Using VASP 6.6.1 with PBE, we vary the biaxial strain in its plane for ZrTiPtS6 (single layer) until its electron affinity comes to 5.337 eV, within 0.005 eV. Calculations can be done at 0, +0.75, +1.5 and +3 % only, which sets the resolution of the answer.

The search begins at +0.75 %, which gives 5.256 eV.

Too low, but a single run does not tell us the direction. At 0 % the result is 5.227 eV.

A linear estimate from the last two runs puts the target near +2.84 %. We run at +3 %, the closest available setting, and obtain 5.335 eV.

With this, the target is met and the search is complete.